On the strain along [100] under uniaxial stress required for a given volume per atom of Hf2Ti2CN (Pm)

The aim was a volume per atom of 14.403 Å³ for Hf2Ti2CN (Pm), to within 0.008 Å³, by adjusting the strain along [100] under uniaxial stress. The calculations used PBE in VASP 6.6.1. The available settings are limited to -3, -2, -1 and 0 %, so the answer has to be taken from among these.

At -3 %, the calculation gives 14.241 Å³. Because stretching a crystal usually gives it more volume, and the current value is too low, the appropriate next step is -1 %. The run there gives 14.348 Å³.

Linearly, the target would be reached at about 0.0 %. The nearest setting available is 0 %, and it yields 14.400 Å³. This meets the target within the tolerance. The search is complete after three runs.